Which of 12 crystals of three elements has a volume per atom of 18.5 Å³, within 0.6 Å³? We calculate the volume per atom with PET-OMat-S in UPET 0.3.1, one candidate at a time. The mean atomic mass of every candidate is already known:

\begin{tabular}{lr}
\hline
candidate & mean atomic mass (u) \\
\hline
Nb2WMo2 (I4/mmm) & 112.31 \\
Li2GdIn (Heusler) & 71.49 \\
MgGeN2 (P-6m2) & 31.24 \\
TiTaAl2 (P4/mmm) & 70.70 \\
CdNiSe2 (R3m) & 82.26 \\
MgMnTe2 (P-3m1) & 83.61 \\
Hg4PbS5 (Imm2) & 116.99 \\
Ga4As3N (P-43m) & 64.71 \\
Zr2Hf3N5 (I4/mmm) & 78.80 \\
LuCo3B2 (P6/mmm) & 62.23 \\
Nb6AlIn (Pm-3) & 87.40 \\
TaW2Si6 (Fmmm) & 79.68 \\
\hline
\end{tabular}

In crystals of three elements, a higher mean atomic mass usually comes with a larger volume per atom, according to earlier results. The search relies on this. The candidate TaW2Si6 goes first and gives 14.0 Å³. Since the value is too low, we choose Nb6AlIn, whose mean atomic mass is higher at 87.40 u. Its result is 18.3 Å³. This crystal meets the target of 18.5 Å³. The search ends after two runs.